This search goes through 10 crystals that contain indium for an elastic constant C13 of 82.00 GPa, within 3.00 GPa. MACE-MPA-0 calculations in MACE treat one candidate at a time. Each candidate's formation energy is already known from earlier calculations, as listed below.

```
candidate           formation energy (eV/atom)
GaInSb2 (P4/mmm)                          0.05
Y2AlInN4 (P-4m2)                         −1.00
In2CuBiSe2 (I-4m2)                       −0.26
InCu9SnSb (P4mm)                          0.05
ScIn3O6 (R32)                            −2.20
InCu2Au2Bi (I4mm)                        −0.05
InCuO2 (R-3m)                            −1.28
ScIn6BN8 (P-42m)                         −0.17
Al2Ga2InSb5 (R3m)                        −0.15
Sc3AlInN5 (R3m)                          −1.31
```

For crystals that contain indium, earlier results link a higher formation energy to a lower elastic constant C13 in most cases, which helps pick the next candidate.

First: Al2Ga2InSb5. Result: 26.82 GPa. Below the target. Sc3AlInN5 has a lower formation energy, −1.31 eV/atom, and gives 91.69 GPa. A straight line through the last two results puts the target at a formation energy of about −1.14 eV/atom. Y2AlInN4 comes nearest among those left, at −1.00 eV/atom, and gives 83.79 GPa. This is the crystal that was looked for, so the search ends.